Target: a volume per atom of 11.813 Å³ for YAl (CsCl type), within 0.500 Å³. Calculations with PBEsol in VASP search over share of Y replaced by Ni. Only the settings 0, 25, 50, 75 and 100 % are available for runs.

Run one: 0 %, with 22.634 Å³.

The first run used the extreme setting and gave a value that is too high, so only settings on one side remain. The next is 50 %, which gives 17.332 Å³.

The step helped but fell short. A run further on, at 100 %, yields 11.729 Å³.

That meets the target of 11.813 Å³ within tolerance. The search stops here, after three runs.